I wanted to find the biaxial strain in the (001) plane at which Zr2Ni (I4/mcm) had a density of 6.89 g/cm³, to within 0.01 g/cm³, and ran BLYP calculations in SIESTA 5.4.2 to find it. I was limited to runs at -1.6, -0.8, 0, +0.8 and +1.6 %, so no intermediate settings were tried.

The first run, at 0 %, gave 6.98 g/cm³.

The result so far was too high, and stretching a crystal usually lowers its density. That pointed to +0.8 % as the next setting, which gave 6.94 g/cm³.

From a linear estimate based on the last two runs, the target lay at about +1.80 %. I used +1.6 %, the nearest setting available, and got 6.89 g/cm³.

The result was within the tolerance, which ended the search after three runs.